Candidates from crystals of two elements for a given density

Using VASP with SOGGA, candidates among 13 crystals of two elements are calculated one by one until one has a density of 5.3 g/cm³, within 0.3 g/cm³.

Already available for all candidates is the mean atomic mass:

```
candidate,mean atomic mass (u)
Mn2Al (I4/mmm),45.6
ZrPb2 (Cmcm),168.5
ScAs (rock salt),59.9
PtS (rock salt),113.6
PtS (zinc blende),113.6
CuPt8 (I4/mmm),180.5
HgTe (zinc blende),164.1
SeO3 (R-3c),31.7
LuS (rock salt),103.5
V3Ni (Pm-3n),52.9
Ni2Ge (P-62m),63.3
HfSi (Cmcm),103.3
BP (zinc blende),20.9
```

For crystals of two elements, earlier results link a higher mean atomic mass with a higher density in most cases. Candidates are picked with this in mind.

The first calculation, for V3Ni, gives 7.2 g/cm³.

To bring the value down, SeO3 is chosen (mean atomic mass 31.7 u, lower). Result: 5.5 g/cm³.

This crystal fits the target, and the search ends after two runs.